The aim is to identify, from 10 crystals that contain nitrogen, a crystal whose shear modulus equals 46 GPa with a tolerance of 4 GPa. Candidates are calculated one after another with SevenNet-l3i5 in SevenNet. For each candidate, the formation energy is already available from earlier calculations and is reported below.

| candidate | structure | formation energy (eV/atom) |
|---|---|---|
| V2W3C2N3 | Pm | -0.519 |
| Zr2Ta3NbN6 | P-6m2 | -1.311 |
| SiGeSnN4 | Pm | -0.188 |
| Zr2NbCN2 | I4mm | -1.232 |
| Hf3CN2 | Immm | -1.574 |
| Sc3In5N8 | P-42m | -0.570 |
| NbAlN2 | P-6 | -0.817 |
| MgRuN2 | R3m | -0.134 |
| GaInN2 | P3m1 | -0.156 |
| Sc2GaN3 | I4/mmm | -1.302 |

The choice of candidates is guided by the observation, from earlier results for crystals that contain nitrogen, that a higher formation energy tends to coincide with a lower shear modulus.

The search starts with Hf3CN2, yielding 134 GPa. The result is above the target, so Sc3In5N8, with a higher formation energy of -0.570 eV/atom, is calculated next and gives 44 GPa. This crystal thus satisfies the target, and the search ends after two runs in total.